Search for the biaxial strain in the (010) plane that yields a specified density in Bi3SbTe4Se2 (Pm)

Calculations with HSE06+D3, performed in VASP 6.6.1, are used to find the biaxial strain in the (010) plane that brings the density of Bi3SbTe4Se2 (Pm) to 7.57 g/cm³ within 0.02 g/cm³. Runs are possible at -2, -1, 0, +1 and +2 % only, and no other settings were considered.

The search is started at +2 %, which yields 7.09 g/cm³. Because stretching a crystal usually lowers its density, and the current value is too low, the search was moved to +1 %. There, 7.21 g/cm³ was obtained. The straight line through the two latest values crosses the target at roughly −2.0 %. Accordingly, −2 % is chosen as the nearest available setting, and 7.56 g/cm³ is obtained. Since the deviation from 7.57 g/cm³ is within the tolerance, this setting was accepted and the search was terminated after three runs.

All runs described above are listed in the following table in the order in which they were performed.

```
strain (%)	density (g/cm³)
2	7.09
1	7.21
-2	7.56
```